Finding the share of Ga replaced by Al that gives Ga2O3 (R-3c) the wanted mean nearest-neighbour distance

Goal: find the share of Ga replaced by Al at which Ga2O3 (R-3c) has a mean nearest-neighbour distance of 1.8842 Å, give or take 0.0040 Å. Method: MACE-MPA-0+D3(BJ) in MACE. For this check, the available settings are 0, 25, 50, 75 and 100 %, so the answer has to come from one of those.

Starting at 100 % gives 1.8611 Å. First run: an extreme setting, and the value is too low. There is nothing further out in that direction, so the search moves the other way. 75 % gives 1.8726 Å. Drawing a straight line through the last two results puts the target near 50 %. I ran the nearest setting, 50 %, and got 1.8847 Å. Close enough to the target of 1.8842 Å. Done after three runs.